Which of 10 films that contain tin has an electron affinity of 5.28 eV, within 0.07 eV? The electron affinity is calculated for one candidate at a time with r2SCAN in the unnamed code.

For each candidate, the mean nearest-neighbour distance is already known from earlier calculations:

```
candidate       crystal structure                               film  mean nearest-neighbour distance (Å)
GeSn5C4(11-20)                R3m                              7.5 Å                                 2.19
Sn3N4(0001)                P6_3/m                              3.5 Å                                 2.01
Si3SnCl(100)                    –  13 Å, H-capped, Cl at the surface                                 2.30
SiSn2C(11-20)                 R3m                              3.8 Å                                 2.05
Ba2SnPbO6(100)               I4/m                             11.8 Å                                 2.17
SrSnS3(010)                  Pnma                              3.9 Å                                 2.49
Sn2Te5(100)                  C2/m                             11.7 Å                                 2.86
Cs2SnCl6(111)               Fm-3m                             18.6 Å                                 2.72
SnSiO4(010)                  Cmmm                             13.0 Å                                 1.84
ZnSnO3(001)                  C2/m                             17.6 Å                                 1.95
```

Earlier results for films that contain tin show that those with a larger mean nearest-neighbour distance mostly have a smaller electron affinity. This guides the choice of the next candidate.

The search starts with Sn2Te5(100), whose electron affinity comes out as 3.85 eV.

Since the value is too low, the search turns to a smaller mean nearest-neighbour distance, choosing Si3SnCl(100) (2.30 Å). It gives 5.03 eV.

On a straight line through the two latest results, the target corresponds to a mean nearest-neighbour distance near 2.18 Å. Next is GeSn5C4(11-20), the closest of those left at 2.19 Å. It gives 4.16 eV.

The result for GeSn5C4(11-20) moved away from the target, against the rule of thumb, so the mean nearest-neighbour distance is not all that counts. The search continues. To bring the value up, a crystal with a smaller mean nearest-neighbour distance is chosen: SnSiO4(010), at 1.84 Å. It gives 5.31 eV.

Since the value is within the tolerance, this crystal is the answer, and no further crystals need to be checked.